Finding the pressure that gives Zn2Sn3O8 (C2/m) a chosen band gap

This part searches for a value of the pressure that brings the band gap of Zn2Sn3O8 (C2/m) to 4.009 eV. Results within 0.009 eV count as a match. The method is PBE0@PBE, and the program is GPAW 26.7.0. Before these calculations, all structures were relaxed with PBEsol. Results can be computed for 0, 1.5, 3 and 4.5 GPa, but not for any other setting.

I started at 0 GPa. This gives 3.950 eV.
The first result, taken at the outermost setting, was under the target. The search can only move one way from there, so 1.5 GPa followed, giving 4.013 eV.
The result matches 4.009 eV within the tolerance. So the search stops after two runs.